At what biaxial strain in the (110) plane does the strain normal to the plane of Co9S8 (Fm-3m) reach −1.40 %, within 0.10 %? We answer this with MACE-MPA-0 calculations in MACE 0.3.16. Only a fixed set of settings can be run: -1.5, -0.75, +0.75 and +1.5 %.

The first run, at −0.75 %, gives 0.72 %.

The last value was too high. Since a crystal that is stretched in a plane usually gets thinner across it, the right move is toward +0.75 %. The result there is −0.71 %.

A straight line through the last two points meets the target at roughly +1.47 %. So we try +1.5 % next. The result is −1.44 %.

That falls within the tolerance. We are done after three runs.